# Finding the biaxial strain in the (001) plane that gives TiWO4 (Imm2) a chosen volume per atom

The volume per atom of TiWO4 (Imm2) should come to 16.039 Å³, within 0.002 Å³. The question is which biaxial strain in the (001) plane achieves this. Runs with PBEsol in the unnamed plane-wave code are used to find out. Only 0, +1.2, +2.4 and +3.6 % can be used. Other settings are not available for runs.

The first run is at 0 %. It gives 16.045 Å³. Run one sat at the edge of the available settings. It came out too high. The remaining candidates all lie on one side. Next is +1.2 %. Its value is 16.035 Å³. The search ends without a match. The results for 0 % and +1.2 % bracket 16.039 Å³. No setting lies between them. Neither is close enough. The best is +1.2 %, which gives 16.035 Å³. A line through both results crosses the target near +0.7 %.